We determine at what strain along [0001] under uniaxial stress the volume per atom of Ba2SrWO6 (R-3) comes to 16.626 Å³ within a tolerance of 0.006 Å³. The calculations are carried out with MACE-MPA-0 in MACE. Only the settings -0.5, 0, +0.5 and +1 % are admissible in the runs, which means that the search proceeds over these values alone.

Starting at 0 %, we obtain 16.583 Å³. As the current result is too low and stretching a crystal usually gives it more volume, the search continues on the side this indicates, with +1 %. That run gives 16.659 Å³.

From a straight line through the last two points, the target should lie at about +0.57 %. The closest setting that can be used is +0.5 %, which yields 16.623 Å³. The result therefore agrees with the target of 16.626 Å³ within the tolerance, and no further runs are needed.